## Tuning the density of Zr3HfO8 (P-4m2) through the strain along [110] under uniaxial stress

Our aim is a density of 7.240 g/cm³ for Zr3HfO8 (P-4m2), within 0.007 g/cm³, by choosing the strain along [110] under uniaxial stress. We find the right setting through PET-MAD-S 1.6+D3(BJ) calculations done with UPET. Only the following settings can be computed: -1, 0, +1 and +2 %.

A first run at 0 % gives a value of 7.202 g/cm³. The result is too low. Physics helps with the next choice here: stretching a crystal usually lowers its density. Following this, we move to −1 %, which gives 7.244 g/cm³. This value is close enough to the target, so the search is finished.